Among 8 crystals that contain hafnium, we look for a longitudinal speed of sound of 7.437 km/s with a tolerance of 0.100 km/s. The longitudinal speed of sound of each candidate is calculated with PET-OMAD-S in UPET 0.3.1, one at a time. The table below lists the volume per atom for each candidate. These values come from earlier calculations.

| candidate | structure | volume per atom (Å³) |
|---|---|---|
| HfInIrRu | F-43m | 16.369 |
| Hf3TiCN3 | P4mm | 11.153 |
| HfTi2MoC4 | C2/m | 10.496 |
| Zr3Hf3Al6C10 | P3m1 | 11.879 |
| HfIrSb | half-Heusler | 20.568 |
| HfTlIrRu | F-43m | 16.763 |
| Hf3Ge3N8 | R-3m | 11.597 |
| ZrHf3CN3 | Amm2 | 11.687 |

To decide which candidate to try, we use what is known about crystals that contain hafnium. Earlier results show that those with a larger volume per atom mostly have a lower longitudinal speed of sound.

1. First, HfTlIrRu is calculated. The result is a longitudinal speed of sound of 4.357 km/s.
2. The result is below the target. The next choice is a crystal with a smaller volume per atom: HfTi2MoC4, at 10.496 Å³. It gives 7.439 km/s.

No further crystals need to be checked, because this result is within the tolerance. This crystal is the one that was looked for.